To identify a crystal with a basal-plane phonon-limited resistivity at 300 K of 10.5 μΩ cm (tolerance 0.8 μΩ cm) among 12 crystals that contain copper, candidates were calculated sequentially with PBEsol in the unnamed plane-wave code. Values of Drude plasma energy for each candidate, from earlier calculations, are listed below.

| candidate | structure | Drude plasma energy (eV) |
|---|---|---|
| Cu2Ag | I4/mmm | 8.545 |
| TaCuW2 | P4mm | 3.878 |
| ZnNiCu2 | P4/mmm | 5.877 |
| CuAg2Sn | I-4m2 | 6.637 |
| AlCu | P3m1 | 6.910 |
| CuPt | R-3m | 7.083 |
| ZrCu2Si2 | I4/mmm | 3.114 |
| Cu2PtRh | P4mm | 5.495 |
| Cu2Mo | P6/mmm | 5.358 |
| AlCu | R-3m | 8.316 |
| CuRh | P3m1 | 5.830 |
| TiCuMo | P4/nmm | 4.636 |

For crystals that contain copper, earlier results indicate that a higher Drude plasma energy mostly goes with a lower basal-plane phonon-limited resistivity at 300 K. The next candidate is chosen on this basis.

For ZrCu2Si2, the first candidate, the calculated basal-plane phonon-limited resistivity at 300 K is 21.6 μΩ cm. Above target. Next is Cu2Mo, with a higher Drude plasma energy (5.358 eV). Result: 25.8 μΩ cm. Contrary to expectation, Cu2Mo lies further from the target. Factors other than the Drude plasma energy evidently matter, and the search goes on. Since the value is above the target, Cu2Ag is chosen next for its higher Drude plasma energy of 8.545 eV. It yields 2.4 μΩ cm. Fitting a straight line to the last two points, the target corresponds to a Drude plasma energy near 7.442 eV. CuPt, at 7.083 eV, is the nearest candidate left and yields 2.7 μΩ cm. Since the value is below the target, Cu2PtRh is chosen next for its lower Drude plasma energy of 5.495 eV. It yields 12.7 μΩ cm. A linear estimate from the last two results gives a Drude plasma energy of roughly 5.844 eV. The closest remaining candidate is CuRh (5.830 eV), with a result of 10.9 μΩ cm. The result matches the target, which identifies this crystal as the one sought and ends the search.